**Locating a wanted transverse speed of sound among crystals that contain cobalt**

To find a transverse speed of sound of 3.197 km/s, within 0.050 km/s, among 10 crystals that contain cobalt, we evaluate the candidates one at a time with MACE-MPA-0 in MACE.

The table below collects the mean nearest-neighbour distance of every candidate, taken from earlier calculations.

```
candidate	mean nearest-neighbour distance (Å)
MnCo2B (Pnma)	2.0782
TiCoSi2Ge2 (R3m)	2.4013
Y2FeCo3B4 (C222)	2.1772
CoPt (C2/m)	2.5774
CoCuPt (I4mm)	2.5792
HfCoNiSi2 (Cccm)	2.3723
Co2PtRu2Si10 (R3m)	2.3692
Co4Rh (Immm)	2.4539
Fe3Co2Pd (P-3m1)	2.4627
CoNi3Sn4 (P2/m)	2.5901
```

Earlier results for crystals that contain cobalt show that those with a larger mean nearest-neighbour distance mostly have a lower transverse speed of sound, and this guides the choice of the next candidate.

1. The first candidate is CoCuPt, and its transverse speed of sound is 2.414 km/s.
2. Too low, so we pick a crystal with a smaller mean nearest-neighbour distance. The choice is TiCoSi2Ge2, at 2.4013 Å, which gives 3.211 km/s.

With this result, the search has found the crystal it looks for.